**The biaxial strain in the (0001) plane that gives AuSn (NiAs type) a chosen strain normal to the plane**

Runs with r2SCAN in VASP 6.6.1 determine the biaxial strain in the (0001) plane at which AuSn (NiAs type) has a strain normal to the plane of -1.091 %, within 0.100 %. Runs are possible at -2, -1, +1 and +2 % only.

A first run at -1 % returns 0.715 %. The current value is too high. It is known that a crystal that is stretched in a plane usually gets thinner across it. This points the search to +1 %, and the run there gives -0.614 %. A straight line through the two latest results meets the target near +1.7 %. The closest available setting is +2 %, which gives -1.157 %. This lies within the tolerance, so the search stops here.